The aim is to find, among 11 crystals that contain gallium, a crystal whose effective electron mass comes to 0.158 mₑ within 0.004 mₑ. The effective electron mass of one candidate at a time is calculated with PBE+D3 in CP2K. Earlier calculations give the minimum direct gap of each candidate, and these values are listed in the following table.

| candidate | minimum direct gap (eV) |
|---|---|
| Ga3AsP2 (P3m1) | 1.0 |
| MgGa2N2 (R-3m) | 1.5 |
| Ga2TeSe (P3m1) | 0.4 |
| AlGa3AsP3 (Cm) | 1.3 |
| GaInS2 (P-3m1) | 0.9 |
| Ga4TeSe3 (P3m1) | 0.5 |
| AlGaIn2S6 (R3) | 1.0 |
| AlGa2InS6 (R3) | 1.0 |
| AlGa2InO6 (Cm) | 1.8 |
| AlGa2InS6 (Cm) | 1.2 |
| Ga3AlN4 (Pm) | 2.2 |

The choice of candidates followed a trend seen in earlier results for crystals that contain gallium, where a larger minimum direct gap mostly comes with a larger effective electron mass. The search starts with Ga3AlN4, whose effective electron mass comes out at 0.201 mₑ. The result is too high. A crystal with a smaller minimum direct gap is chosen next, namely AlGa2InO6, with 1.8 eV, and the calculation gives 0.234 mₑ. Contrary to the rule of thumb, AlGa2InO6 took the value further from the target. The minimum direct gap evidently does not decide the outcome by itself, and the search goes on. Being above the target, this calls for a smaller minimum direct gap. The next candidate is therefore Ga3AsP2, whose minimum direct gap of 1.0 eV leads to 0.072 mₑ. The last two results, joined by a straight line, point to a minimum direct gap of about 1.4 eV. Since AlGa3AsP3 comes nearest among those left, with 1.3 eV, it is calculated next and gives 0.123 mₑ. From a straight line through the previous two points, the target should correspond to a minimum direct gap of about 1.5 eV. The candidate nearest to this is MgGa2N2, with 1.5 eV, which gives 0.160 mₑ. This crystal is therefore the one the search was looking for, found after five runs.